Screening crystals of space group Fm-3m for a target transverse speed of sound

We search 14 crystals of space group Fm-3m for one with a transverse speed of sound of 2.688 km/s (to within 0.100 km/s), calculating candidates one by one with SevenNet-0 in SevenNet.

Earlier calculations provide the following mean nearest-neighbour distances for the candidates.

| candidate | mean nearest-neighbour distance (Å) |
|---|---|
| Ba2TiTaO6 | 2.2075 |
| BaCaHf2O6 | 2.2498 |
| Sr2TiMnO6 | 2.0960 |
| Ba2LiRuO6 | 2.1367 |
| K2SiF6 | 1.9912 |
| MnW3 | 2.7133 |
| Ba2ZrTaO6 | 2.2396 |
| Cs2ScInF6 | 2.3688 |
| Ba6SnPbO2 | 2.9989 |
| BaCaZr2O6 | 2.2796 |
| Ba2LaPO6 | 2.0697 |
| Ba2CeRuO6 | 2.2377 |
| Cs2LiLaF6 | 2.4343 |
| Rb2CdHgF6 | 2.4532 |

Since earlier results for crystals of space group Fm-3m mostly pair a larger mean nearest-neighbour distance with a lower transverse speed of sound, we choose candidates accordingly. Starting with MnW3, we obtain a transverse speed of sound of 1.544 km/s. The value is too low, and Cs2ScInF6, having a smaller mean nearest-neighbour distance of 2.3688 Å, is therefore examined. It gives 1.650 km/s. The result is below the target. Next is Ba2LaPO6, with a smaller mean nearest-neighbour distance of 2.0697 Å, giving 3.034 km/s. Fitting a straight line to the last two results gives a mean nearest-neighbour distance near 2.1445 Å. Running Ba2LiRuO6, at 2.1367 Å, yields 2.595 km/s. This crystal is the one we were looking for, and the search ends here after four runs.